This section searches for the share of Zn replaced by Cd that brings the volume per atom of ZnO (zinc blende) to 14.7 Å³, to within 0.2 Å³, using SevenNet-0 calculations in SevenNet. Calculations can be run only at the settings 0, 25, 50, 75 and 100 %, so the answer has to be taken from among these values.

The first run, at 75 %, gives 15.8 Å³. This lies above the target. To see which way the value moves, a second run is made at 25 %, which gives 13.5 Å³. Drawing a straight line through the two latest points puts the target at roughly 51 %. At 50 %, the nearest available setting, the result is 14.6 Å³. This is within the tolerance of the target, so the search ends after three runs.